Sought: one of 14 bismuth-doped crystals with a change in volume per atom of 1.82 %, within 0.10 %. Candidates are calculated one at a time with LDA in VASP. Earlier calculations provide the distance to the site's neighbours listed below for each candidate.

| candidate | crystal structure | defect | mean distance to neighbours (Å) |
|---|---|---|---|
| SiGeSn2O8 | C2/m | Bi-doped, cell of 36 atoms | 2.153 |
| AgAu2Sn | P-6m2 | Bi-doped, cell of 32 atoms | 2.868 |
| GeSn3O8 | Immm | Bi-doped, cell of 24 atoms | 2.153 |
| Sn3PbTe4 | Cmmm | Bi-doped, cell of 32 atoms | 3.128 |
| TaNb2C3 | Immm | Bi-doped, +2% biaxial strain in the (001) plane, cell of 30 atoms | 2.339 |
| TiO2 | Cmmm | Bi-doped, +3% biaxial strain in the (110) plane, cell of 24 atoms | 2.176 |
| InMo3Se3 | P6_3/m | Bi-doped, cell of 28 atoms | 3.304 |
| Zr4CdSnC2 | P-6m2 | Bi-doped, cell of 32 atoms | 3.197 |
| Si2GeSn | P-4m2 | Bi-doped, +2.4% biaxial strain in the (001) plane, cell of 32 atoms | 2.704 |
| Cd8Se3S5 | Pm | Bi-doped, cell of 32 atoms | 2.787 |
| ZrTaNb2N4 | P3m1 | Bi-doped, −2.4% biaxial strain in the (0001) plane, cell of 32 atoms | 2.365 |
| Sn2TeSe | R-3m | Bi-doped, cell of 28 atoms | 3.057 |
| Si2Ge | P3m1 | Bi-doped, cell of 36 atoms | 2.633 |
| MoN | P6_3/mmc | Bi-doped, cell of 32 atoms | 2.364 |

Earlier results for bismuth-doped crystals show that a larger distance to the site's neighbours mostly goes with a smaller change in volume per atom. This guides the choice of candidates.

First candidate: Bi-doped SiGeSn2O8. Its change in volume per atom comes out as 2.38 %.

Too high. Next is a crystal with a larger distance to the site's neighbours: Bi-doped TaNb2C3, at 2.339 Å. It gives 1.37 %.

Drawing a straight line through the two most recent results points to a distance to the site's neighbours of roughly 2.256 Å. Among the candidates left, Bi-doped TiO2 lies closest, at 2.176 Å, and its calculation returned 2.36 %.

No crystal met the search. The wanted distance to the site's neighbours, inferred from the results and the rule guiding the search, lies between 2.176 Å and 2.339 Å. No remaining candidate has a value in that range. The result nearest to it was Bi-doped TaNb2C3's, 1.37 %.